Which strain along [0001] under uniaxial stress gives Cr3Mo3Si2 (R32) the right volume per atom

We want to find the strain along [0001] under uniaxial stress at which Cr3Mo3Si2 (R32) has a volume per atom of 13.02 Å³, give or take 0.02 Å³. To get there, we run PBEsol in GPAW. We can only run it at -3, -1.5, 0, +1.5 and +3 %, so those are the settings to pick from.

At 0 %, the result is 12.85 Å³.

We know that stretching a crystal usually gives it more volume. With the current value too low, the sensible next step is +3 %, and that gives 13.02 Å³. So we're within the tolerance, and that ends the search.